Which of 11 crystals that contain bismuth has a Young's modulus of 96.12 GPa, within 5.00 GPa? Each candidate is calculated in turn. The calculations use PET-OMat-S in UPET 0.3.1. Earlier calculations supply the mean nearest-neighbour distance. The table gives it for every candidate.

```
candidate             mean nearest-neighbour distance (Å)
Bi3Sb (Pm)                                          3.052
Si2BiSbO8 (I-4m2)                                   1.760
Pt2Bi3P (P2_1)                                      2.598
ScMn2BiO6 (R3)                                      2.044
Ga2BiAs (P3m1)                                      2.578
Ba2SrCaLi4Bi4 (C2/m)                                3.089
LuScBiP (P2_1/m)                                    2.772
Mn2AlBi (Pmn2_1)                                    2.611
V3Al3Bi2Sb (C2)                                     2.770
Rb2Mg2BiSb (P4mm)                                   3.250
Pt4Bi5P3 (R3)                                       2.563
```

The candidates are crystals that contain bismuth. For such crystals that contain bismuth, earlier results link a larger mean nearest-neighbour distance with a lower Young's modulus in most cases. The choice relies on this link.

The opening candidate is LuScBiP, with a result of 61.33 GPa. The result is below the target. So a crystal with a smaller mean nearest-neighbour distance comes next: Pt4Bi5P3, at 2.563 Å. It yields 98.01 GPa. It matches the target of 96.12 GPa. The search stops after two runs.